**Screening crystals of space group Fd-3m by mean nearest-neighbour distance**

This section searches 14 crystals of space group Fd-3m for a mean nearest-neighbour distance of 3.195 Å within 0.040 Å. Each candidate is calculated in turn with PET-OMat-S in UPET. The mean atomic mass of each candidate is already known and appears in the following table.

| candidate | mean atomic mass (u) |
|---|---|
| Fe | 56 |
| Ru3O4 | 52 |
| Al3O4 | 21 |
| CoPd | 83 |
| AlAg | 67 |
| Ga3O4 | 39 |
| Co3S4 | 44 |
| TiS2 | 37 |
| In3O4 | 58 |
| Sn3N4 | 59 |
| Nb2CN | 53 |
| LiPb | 107 |
| MgCd | 68 |
| ZnAg | 87 |

For crystals of space group Fd-3m, earlier results link a higher mean atomic mass to a mostly larger mean nearest-neighbour distance, and the search relies on this link. We calculate In3O4 first and obtain 2.222 Å. Since the result is too low, the next candidate has a higher mean atomic mass. We choose LiPb (107 u) and obtain 3.220 Å. The result matches the target within the tolerance, which identifies this crystal as the one sought.